The question addressed is which of 8 crystals of space group P6/mmm reaches a shear modulus of 62.13 GPa, within 0.70 GPa. The shear modulus is obtained candidate by candidate from MACE-MPA-0 calculations in MACE.

The table below lists the volume per atom of the candidates, taken from earlier calculations.

```
candidate	volume per atom (Å³)
YMn6Si2Ge2Sn2	15.39
Cu2Mo	13.01
ScRh5	16.63
TaCo6Ge6	13.00
YCo3Ir2	15.46
MgGa6Ir6	16.14
ThAl2	23.28
MgGa6Fe6	14.07
```

Earlier results for crystals of space group P6/mmm show that those with a larger volume per atom mostly have a lower shear modulus. This guides the choice of candidates. The first calculation, for YMn6Si2Ge2Sn2, gives 77.98 GPa. This is too high, so a crystal with a larger volume per atom is taken next. The choice is ScRh5, with a volume per atom of 16.63 Å³, and it gives 62.61 GPa. It is thus the crystal that was sought, and the search ends here.